# Crystals of four elements: selection of a crystal with a given density

Among 14 crystals of four elements, a crystal with a density of 7.55 g/cm³ ± 0.30 g/cm³ is sought. Candidates are calculated one after another using Quantum ESPRESSO 7.5 at the PBEsol level.

The candidates and their previously known mean atomic masses are as follows.

```
candidate    structure  mean atomic mass (u)
Sr2TiNbO6       P4/mmm                  41.2
Nb4Fe4SbAs3      P-43m                  78.5
VCo6Si3Ge3        P6mm                  54.4
Mn2NiPd3Ge3       Amm2                  78.4
ZrNbSi2O8        I-4m2                  30.7
Sr2TiMoO6       P4/mmm                  41.5
Sc2Al2InN5        C2/c                  32.9
SrLi4Se2Cl2     P4/mmm                  38.2
Hf2TiVO8           P-1                  48.6
AlGaIn2N4        P-4m2                  47.8
AlGa2InS6           R3                  47.4
TaWMoN3             R3                  83.8
CaZnSbF         P4/nmm                  61.6
TaNbCN             R3m                  75.0
```

In earlier results for crystals of four elements, the mean atomic mass and the density mostly rise together: a higher mean atomic mass goes with a higher density. This trend is used in selecting the next candidate. The search begins with TaNbCN, giving 11.51 g/cm³. Since the value was above the target, Hf2TiVO8 was tried next, with a lower mean atomic mass of 48.6 u. The result was 7.23 g/cm³. As the last result is too low, VCo6Si3Ge3, with a higher mean atomic mass (54.4 u), was calculated next and gave 7.66 g/cm³. The value falls within the tolerance, so the search was stopped at this crystal.